It was to be found which of 9 crystals with the Heusler structure reaches a degree of spin polarisation near the Fermi level of 21.79 %, within 2.00 %. For this, the candidates were calculated one at a time with LDA, using Quantum ESPRESSO. All structures used here had first been relaxed with PBEsol.

The following table lists the mean atomic mass of each candidate, as already known:

```
candidate  mean atomic mass (u)
MnAlPt2                     118
MnAlCo2                      50
FeNi2Sb                      74
MnPd2Ge                      85
GaFe2Co                      60
MnCoSn2                      88
MnAlAu2                     119
CrBe2Co                      32
MnAlCd2                      77
```

For crystals with the Heusler structure, a higher mean atomic mass has been found in earlier results to go mostly with a lower degree of spin polarisation near the Fermi level. The choice was guided by this.

A value of 56.61 % was obtained for MnAlCd2, the first candidate.

Too high a result was obtained, and the next candidate, MnAlAu2, was picked for its higher mean atomic mass of 119 u. Its result is 22.70 %.

The tolerance is met, so this is the crystal that was being looked for.